Search over share of Sb replaced by As for a prescribed formation energy of FeSbS (P2_1/c)

Using Quantum ESPRESSO 7.5 with PBEsol, we determined which share of Sb replaced by As brings the formation energy of FeSbS (P2_1/c) to -0.503 eV/atom, allowing a deviation of 0.003 eV/atom. Runs are available at 0, 25, 50, 75 and 100 % and at no other settings.

At 75 %, the calculated value is -0.549 eV/atom. Since the first value is below the target and its dependence on the setting is not yet known, a second run at 100 % was made. The result is -0.594 eV/atom. The last two values, joined by a straight line, point to about 49 %. Since 50 % is the closest available setting, it was used next and gives -0.517 eV/atom. This moves towards the target but does not reach it. Continuing in the same direction to 0 % yields -0.495 eV/atom. A straight line through the last two runs reaches the target at about 18 %. The nearest available setting is 25 %, which gives -0.502 eV/atom. This meets the target within the tolerance, and the search is therefore complete.